**Search over pressure for a target volume per atom in N2O (Pnma)**

Calculations with PBEsol+D3(BJ) in Quantum ESPRESSO serve to locate the pressure at which N2O (Pnma) reaches a volume per atom of 14.94 Å³, within 0.40 Å³. The available settings were limited to 0, 1, 2 and 4 GPa.

A first run is made at 0 GPa and gives 15.71 Å³. The value so far is too high. Since pressure lowers the volume per atom, the next setting is 1 GPa, which gives 13.73 Å³. No available setting reaches the target of 14.94 Å³ within the tolerance. It lies between the results for the neighbouring settings 0 GPa and 1 GPa, but neither comes close enough. The closest is 0 GPa, with 15.71 Å³, and a straight line between the two results reaches 14.94 Å³ at about 0.4 GPa.